# Finding the biaxial strain in the (001) plane that gives AlGaNi6 (P4/mmm) a target density

The task is to find the biaxial strain in the (001) plane that gives AlGaNi6 (P4/mmm) a density of 8.21 g/cm³, to within 0.01 g/cm³. The runs use PET-OMat-S in UPET. Calculations are available only at the following settings: -2, -1, 0, +1 and +2 %.

A first calculation at 0 % yields 8.23 g/cm³.

So far the result is too high. It is known that stretching a crystal usually lowers its density. The search therefore continues with +1 % and obtains 8.17 g/cm³.

No available setting reaches the tolerance. The results for 0 % and +1 %, which are neighbours, lie on either side of the target of 8.21 g/cm³. Choosing the closer one gives 0 % with 8.23 g/cm³. On a straight line between them the target lies at about +0.3 %.